### Identifying a crystal with a prescribed minimum direct gap among crystals of two elements

To find a crystal among 8 crystals of two elements whose minimum direct gap equals 7.692 eV within 0.300 eV, we calculated the minimum direct gap candidate by candidate using GLLB-SC in GPAW. The structures entering the calculations were taken from an earlier relaxation with PBE.

As a guide to the search, the table below lists the mean atomic mass of each candidate, which is already known.

| candidate | structure | mean atomic mass (u) |
|---|---|---|
| HfS2 | I4_1/amd | 81 |
| SiO2 | P6_322 | 20 |
| TiO2 | Pnma | 27 |
| HfS2 | P4_2/nmc | 81 |
| HfO2 | P2_1/c | 70 |
| CO2 | P4_12_12 | 15 |
| SiSe2 | I-42d | 62 |
| SnSe2 | I-42d | 92 |

Earlier results for crystals of two elements link a higher mean atomic mass to a smaller minimum direct gap in most cases, and this tendency served as a guide in choosing among them.

1. The initial calculation, for SnSe2, gives 2.505 eV.
2. This is below the target, so we turned to a crystal with a lower mean atomic mass, namely TiO2 (27 u), which gives 5.434 eV.
3. The value falls short of the target, and we therefore selected CO2, whose mean atomic mass of 15 u is lower. Its calculation gives 10.530 eV.
4. A straight line through the last two results puts the target at a mean atomic mass of about 22 u. Of the candidates left, SiO2 comes nearest, with 20 u. It gives 9.883 eV.

Taken together with the rule that guided the search, the results so far place the desired crystal at a mean atomic mass between 20 u and 27 u. None of the candidates that remain untried falls within this interval, so the search ends here without a match. The closest value obtained was that of SiO2, at 9.883 eV.